Calculations with r2SCAN+D3(BJ) in the unnamed plane-wave code are used to find the strain along [1-100] under uniaxial stress that brings the volume per atom of Bi2Te2Se (R-3m) to 33.117 Å³, within 0.020 Å³. Calculations are available only at the following settings: -1.5, -0.75, 0, +0.75 and +1.5 %.

At +0.75 %, the first run yields 33.026 Å³.

Because stretching a crystal usually gives it more volume and the value so far is too low, +1.5 % is the setting to try next. It gives 33.108 Å³.

The target of 33.117 Å³ is thus met within the tolerance, and the search stops here.